Target: a density of 7.097 g/cm³ within 0.300 g/cm³, among 12 crystals that contain silicon. Each candidate was calculated individually with PBEsol using VASP.

The mean atomic mass of each candidate, known beforehand, is listed below.

```
candidate              structure  mean atomic mass (u)
WSi                         Cmmm                105.96
ZrSi3C4                     Amm2                 27.94
CaSiO3          cubic perovskite                 23.23
Si3SnO8                       P3                 27.58
V2SiSnO8                    Imm2                 31.39
Si2SnO6                     C222                 30.10
Co7PtSi4                    Pmm2                 60.00
Co3NiSiGe                     Pm                 56.03
VCo2MoSi2                 Pmn2_1                 53.49
Si11Sn                      P3m1                 35.64
Ba3TaGa3Si2O14              P321                 47.06
ZrTi3Si2Ge2                   Pm                 54.53
```

Within crystals that contain silicon, earlier results link a higher mean atomic mass to a higher density in most cases. The candidates were chosen on this basis. The search starts with Ba3TaGa3Si2O14, which gives 5.486 g/cm³. Since the value falls short of the target, Co7PtSi4 was taken next because of its higher mean atomic mass of 60.00 u. The result is 9.096 g/cm³. A straight line through the last two results puts the target at a mean atomic mass of about 52.83 u. Of the remaining candidates, VCo2MoSi2 (53.49 u) comes nearest and gives 7.412 g/cm³. The search ended without a match. From the results obtained and the selection rule, the target crystal is expected to have a mean atomic mass between 47.06 u and 53.49 u, but none of the untried candidates falls in this interval. The closest value was obtained for VCo2MoSi2, at 7.412 g/cm³.